Using PBEsol in VASP, I vary the biaxial strain in the (100) plane until the minimum direct gap of SiGe3O8 (P2) is 3.054 eV to within 0.020 eV. I can only run the calculations at -2.25, -1.5, -0.75 and 0 %.

I started at 0 % and got 2.563 eV.
My starting point was already at the end of the range, and the result there was too low. That leaves only one direction to go, so the next run was −0.75 %, which gave 2.756 eV.
The linear estimate from the last two runs is about −1.91 %. I used −2.25 %, the closest setting, and got 3.049 eV.
That matches 3.054 eV within tolerance. Done.